**Going through single layers to hit a chosen electron affinity**

Out of 10 single layers, which one has an electron affinity of 3.532 eV, within 0.090 eV? We calculate electron affinity one candidate at a time with PBE+U in VASP. All structures had already been relaxed with PBEsol before these calculations.

From earlier calculations we already know the band gap for every candidate. The table lists them.

```json
[
  {"candidate": "FeBrCl", "band gap (eV)": 2.4},
  {"candidate": "ZnCdF4", "band gap (eV)": 4.4},
  {"candidate": "ZrMo2O8", "band gap (eV)": 3.5},
  {"candidate": "CuBrCl", "band gap (eV)": 1.0},
  {"candidate": "ZnCdI4", "band gap (eV)": 2.3},
  {"candidate": "ZnCdBr4", "band gap (eV)": 3.5},
  {"candidate": "MoS3", "band gap (eV)": 0.6},
  {"candidate": "CoBrCl", "band gap (eV)": 2.6},
  {"candidate": "MoO3", "band gap (eV)": 1.9},
  {"candidate": "ZnCdCl4", "band gap (eV)": 4.3}
]
```

Earlier results for single layers show that those with a larger band gap mostly have a smaller electron affinity. We can use that to guide the choice.

Starting with CoBrCl, the result is 3.930 eV. The value being too high, the search turns to ZnCdBr4, which has a larger band gap (3.5 eV). Its calculated value is 3.518 eV. That matches the target of 3.532 eV within the tolerance, so this crystal is the one we wanted.